The question is at which share of Mg replaced by Cd the volume per atom of SrMg2BiSb (P3m1) reaches 31.750 Å³, within 0.030 Å³. We answer it with r2SCAN calculations in the unnamed code. The set of possible runs is limited to 0, 25, 50, 75 and 100 %.

So first we try 50 %. That gives 31.361 Å³. That's under the target, and a single run doesn't show the direction. So we try 75 %, and that gives 31.541 Å³.

We're closer but still short of the target, so we go on to 100 %. That gives 31.748 Å³. This result is within the tolerance, which ends the search.

Here are all the runs described above, in the order they were made.

| share replaced (%) | volume per atom (Å³) |
|---|---|
| 50 | 31.361 |
| 75 | 31.541 |
| 100 | 31.748 |